## Dependence of the Poisson's ratio of NaBr (rock salt) on share of Na replaced by Li

This section determines, by PBEsol calculations in Quantum ESPRESSO, the share of Na replaced by Li for which the Poisson's ratio of NaBr (rock salt) is 0.2583, within 0.0020. Results may be obtained at 0, 25, 50, 75 and 100 %, but not at intermediate or other settings.

The search begins at 100 %, where the result is 0.2298. The value from the first run was too low, and that run already used an extreme setting. So the search can only go one way. 75 % comes next and gives 0.2428. The straight line through the two most recent points crosses the target at about 45 %. A run at 50 %, the nearest available setting, gives 0.2520. Drawing a straight line through the two latest results gives about 33 % for the target. The run is made at 25 %, the nearest available setting, and yields 0.2582. As this is within the tolerance of the target value, no further runs were made. The search required four runs.